# Picking a crystal with a set density of states near the Fermi level from crystals that contain titanium

The aim is to find, among 12 crystals that contain titanium, a crystal with a density of states near the Fermi level of 1.7 states/eV per atom within 0.1 states/eV per atom. Candidates are calculated one after another with PBE in Quantum ESPRESSO 7.5. Below, the mean nearest-neighbour distance of each candidate is given as found in earlier calculations.

```
candidate            mean nearest-neighbour distance (Å)
Hf2Ti2CN (Pm)                                       2.16
Ti2NbCN2 (P3m1)                                     2.14
TiWMoC2 (R3m)                                       2.12
Ti3CdC (Pm-3m)                                      2.30
BaSrTi2Se6 (P4/mmm)                                 2.73
Ba2Ti2N3F3 (Cm)                                     2.11
Ti6PdIr (P-6m2)                                     2.74
TiNiWMo (F-43m)                                     2.68
ZrTi2Mo2N5 (C2/m)                                   2.08
Ti2O (CdI2 type)                                    2.14
Ti3Nb (I4/mmm)                                      2.82
Ti2TaN3 (P-6m2)                                     2.18
```

The choice here is guided by earlier results for crystals that contain titanium: a larger mean nearest-neighbour distance mostly comes with a higher density of states near the Fermi level.

The search begins with Ti3CdC. Its density of states near the Fermi level is 0.7 states/eV per atom. This is too low, so a crystal with a larger mean nearest-neighbour distance is tried next: Ti3Nb, whose mean nearest-neighbour distance is 2.82 Å. It gives 1.7 states/eV per atom. With this result, the search has found its crystal after two runs.